Finding the right pressure for the minimum direct gap of H9C11O (P-1)

The aim was a minimum direct gap of 4.26 eV for H9C11O (P-1), within 0.01 eV, by adjusting the pressure. All runs were DD-r2SCANH calculations in VASP. I should mention that the crystal structures were relaxed beforehand with rVV10, not with the method used here. We can run at 0, 0.5, 1 and 2 GPa, but not at anything in between or beyond those.

Starting at 0 GPa, I obtained 4.54 eV.

The first run used a setting at one end of the range, and its result was too high. That leaves only the settings on one side, so I tried 1 GPa next, which gave 4.33 eV.

The last step helped but fell short, so the next run went further, to 2 GPa. The result was 4.26 eV.

That falls within the tolerance, so no further runs were needed.

All the runs are set out below in chronological order.

| pressure (GPa) | minimum direct gap (eV) |
|---|---|
| 0 | 4.54 |
| 1 | 4.33 |
| 2 | 4.26 |